To find a crystal with a density of 1.913 g/cm³ (within 0.300 g/cm³) among 10 crystals that contain nitrogen, I ran PET-OMat-S calculations in UPET 0.3.1, one candidate after another.

Here are the candidates with their mean atomic mass, which we already know:

| candidate | mean atomic mass (u) |
|---|---|
| Sc3AlN4 (P2_1/m) | 27.23 |
| Zr3AlN (Cmcm) | 62.93 |
| YSc3InN5 (Cm) | 40.86 |
| YAl3Ga2N6 (Cm) | 32.78 |
| NaN3 (C2/m) | 16.25 |
| Mn6Hg2CN (P4/mmm) | 75.68 |
| Ta4Nb2CN5 (Pm) | 82.64 |
| YAlGaN3 (Cm) | 37.94 |
| Mn2Hg2N (Cmmm) | 105.01 |
| Hf5CN4 (R-3m) | 96.05 |

For crystals that contain nitrogen, previous results suggest that where the mean atomic mass is higher, the density is mostly higher too. I let that guide the search.

I started with YSc3InN5, which came out at 5.438 g/cm³. That is too high, so the next candidate had a lower mean atomic mass: NaN3, at 16.25 u. It gave 1.786 g/cm³. So this is the crystal in question, and the search ended after two runs.